SiO2 (rutile): mean nearest-neighbour distance as controlled by share of Si replaced by Sn

Target: a mean nearest-neighbour distance of 1.816 Å ± 0.010 Å for SiO2 (rutile). The setting varied is share of Si replaced by Sn, and each run is a rigid-ion Morse calculation in LAMMPS. The available settings are limited to 0, 25, 50, 75 and 100 %.

The first run, at 100 %, gives 2.039 Å. The first run used a setting at one end of the available range, and its value was too high. Only settings on one side therefore remain, and the next is 75 %, which gives 1.925 Å. The last two runs, joined by a straight line, point to about 51 %. Taking the nearest available setting, 50 %, gives 1.841 Å. The last step went in the right direction but not far enough, so the next run is at 25 %, further on. It gives 1.836 Å. The direction was correct but the step too short. A run at 0 % returns 1.812 Å. This meets the target within the tolerance, and the search finished after five runs. For exactly 1.816 Å, interpolation between runs gives a setting of about 4.2 %.